**Searching among crystals of space group P-43m for a set value of volume per atom**

This search covers 10 crystals of space group P-43m. The target is a volume per atom of 31.3 Å³, within 0.8 Å³. r2SCAN calculations in GPAW 26.7.0 are run for one candidate at a time. The following table gives the mean atomic mass of all candidates. These values were available before the search.

\begin{tabular}{lr}
\hline
candidate & mean atomic mass (u) \\
\hline
ZnHg3S4 & 99 \\
SrLi3AlTe4 & 72 \\
Si3Ge5 & 56 \\
Mg4Cl5F3 & 28 \\
SrLi3InTe4 & 82 \\
Si3SnC4 & 31 \\
Cu4ICl3 & 61 \\
SrLi3GaTe4 & 77 \\
AlB3As4 & 45 \\
H4BrN & 16 \\
\hline
\end{tabular}

Within crystals of space group P-43m, the mean atomic masses and volumes per atom from earlier results mostly rise together. A higher mean atomic mass thus points to a larger volume per atom. This guides which candidate is tried next. The first candidate is Mg4Cl5F3. Its volume per atom comes out as 17.0 Å³. Too low, so we move to a higher mean atomic mass. The candidate is SrLi3AlTe4, at 72 u. The calculation yields 31.6 Å³. The target is reached with SrLi3AlTe4, at 31.6 Å³. This took two runs.